Which of 9 crystals that contain cadmium reaches an elastic constant C13 of 30 GPa, to within 2 GPa? Candidates are calculated in turn with SevenNet-0 in SevenNet. Earlier calculations give the volume per atom of each candidate, listed in the table below.

| candidate | structure | volume per atom (Å³) |
|---|---|---|
| Cd2TeS | P3m1 | 31.114 |
| ZnCd4Te4Se | R3m | 33.697 |
| Cd2AsCl | P3m1 | 31.217 |
| Al2Cd3O6 | R3m | 12.967 |
| LaGaCd | P-6m2 | 25.524 |
| Cd2TeSe | P3m1 | 33.136 |
| Cd5HgSe2S4 | P3m1 | 27.638 |
| Mn3CdGe2 | P6/mmm | 16.543 |
| Cd5TeSe2S2 | I-4m2 | 29.553 |

Earlier results for crystals that contain cadmium show that those with a larger volume per atom mostly have a lower elastic constant C13, and this guides the choice of candidates.

Cd5TeSe2S2 comes first and gives 39 GPa. With the result above the target, the search moves to a larger volume per atom and takes Cd2AsCl (31.217 Å³), which gives 13 GPa. A straight line through the last two results puts the target at a volume per atom of about 30.129 Å³. Of the remaining candidates, Cd2TeS comes nearest with 31.114 Å³ and gives 29 GPa. The search therefore ends here, with this crystal as the one sought.